For Si5SnN8 (Pm), the question is which share of Si replaced by Ge brings the effective electron mass to 0.258 mₑ within 0.006 mₑ. Calculations with HSEsol+SOC in the unnamed plane-wave code were used to find out. Only a fixed set of settings was available for the calculations, namely 40, 60, 80 and 100 %, so the answer has to be one of these.

The first run, at 80 %, gives 0.291 mₑ. The value is above the target, but with only one result the direction is unclear, so I tried 60 % next, which gives 0.334 mₑ. The last two runs, joined by a straight line, point to about 95 %. At 100 %, the closest setting to that, the value is 0.255 mₑ. This lies close enough to the target of 0.258 mₑ, and the search was therefore stopped after three runs.